The search covers 12 crystals with the Heusler structure that contain ruthenium. Sought: a volume per atom of 12.7 Å³ within 0.1 Å³, calculated with r2SCAN in VASP, one candidate per run.

Listed below, the mean atomic mass of every candidate, known beforehand.

```
candidate,mean atomic mass (u)
TiTaRu2,108
AlCu2Ru,64
AlRu2W,103
FeRu2Sn,94
TiNbRu2,86
RuWSi2,85
NbAlRu2,81
Ru2SiAs,76
Al2RhRu,64
Al2NiRu,53
CuRu2Sn,96
MnAlRu2,71
```

Among crystals with the Heusler structure that contain ruthenium, those with a higher mean atomic mass have mostly had a larger volume per atom in earlier results. The choice follows this trend. Starting with Ru2SiAs, the volume per atom comes out as 13.4 Å³. A lower mean atomic mass should lower the result. Candidate AlCu2Ru (64 u) gives 12.7 Å³. This crystal is the one sought. Search complete.